# Dependence of the band gap of AlN (rock salt) on thickness of a film with (001) faces

The aim was to find the thickness of a film with (001) faces that brings the band gap of AlN (rock salt) to 3.848 eV, within 0.004 eV. The calculations used r2SCAN in VASP 6.6.1. The calculations used structures that had previously been relaxed with PBEsol. Only the settings 6.1, 8.1, 10.1 and 12.2 Å can be computed.

The first run, at 6.1 Å, gave 3.703 eV.

Starting at the limit of the range, the first run gave too low a value. The remaining settings all lie on one side of it. Of these, 8.1 Å comes next. Its run gives 3.807 eV.

The direction was right, but the step too small. We therefore continued to 10.1 Å and obtained 3.837 eV.

The last run approached the target but did not reach it. The next run, further along at 12.2 Å, yielded 3.846 eV.

This lies within the tolerance of the target value. No further runs are needed.